A crystal with a set minimum direct gap among crystals that contain tellurium

Search among 14 crystals that contain tellurium for a minimum direct gap of 0.23 eV within 0.04 eV, calculating one candidate at a time with rev-vdW-DF2 in Quantum ESPRESSO. Known mean atomic mass of the candidates:

```json
[
  {"candidate": "B2Te3", "structure": "R-3c", "mean atomic mass (u)": 80.88},
  {"candidate": "Pb3TeO6", "structure": "P2_1/m", "mean atomic mass (u)": 84.52},
  {"candidate": "Sb2TeSe2", "structure": "R-3m", "mean atomic mass (u)": 105.81},
  {"candidate": "Pb4TeSe2S", "structure": "Pmm2", "mean atomic mass (u)": 143.30},
  {"candidate": "GeSb2Te3S", "structure": "R3m", "mean atomic mass (u)": 104.43},
  {"candidate": "Ge2Sb4Te7Se", "structure": "Cm", "mean atomic mass (u)": 114.61},
  {"candidate": "MoTeSe", "structure": "P-3m1", "mean atomic mass (u)": 100.84},
  {"candidate": "Bi4Te3Se3", "structure": "R3m", "mean atomic mass (u)": 145.56},
  {"candidate": "Pb2SbAsTe5", "structure": "P3m1", "mean atomic mass (u)": 138.79},
  {"candidate": "Pb8Te3Se4S", "structure": "Pm", "mean atomic mass (u)": 149.27},
  {"candidate": "Mo2Te3S", "structure": "Imm2", "mean atomic mass (u)": 101.13},
  {"candidate": "Al4TeSe2S", "structure": "P3m1", "mean atomic mass (u)": 53.19},
  {"candidate": "GaAsP2Te6", "structure": "P2_1", "mean atomic mass (u)": 97.22},
  {"candidate": "Ge4TeSe3", "structure": "P2_1/m", "mean atomic mass (u)": 81.88}
]
```

The choice is guided by earlier results for crystals that contain tellurium: where the mean atomic mass is higher, the minimum direct gap is mostly smaller. Beginning with Al4TeSe2S, the result is 1.15 eV. This is too high, so a crystal with a higher mean atomic mass is taken next: Ge2Sb4Te7Se, whose mean atomic mass is 114.61 u. It gives 0.26 eV. This is the crystal sought, found after two runs.